## Finding the biaxial strain in the (001) plane that gives AlP (zinc blende) the wanted minimum optical phonon frequency

At which biaxial strain in the (001) plane does AlP (zinc blende) have a minimum optical phonon frequency of 428.46 cm⁻¹? We accept a deviation of 1.00 cm⁻¹. The calculations use PBEsol in ABINIT 10.8.3. You can run the calculation at -2, -1, +1 and +2 %, but at no other setting.

The first run is at -1 %. It gives 440.08 cm⁻¹.

This is too high. One run does not show which way to go. So we make a second run at +1 %. It gives 429.11 cm⁻¹. This is close enough to 428.46 cm⁻¹. We stop after two runs.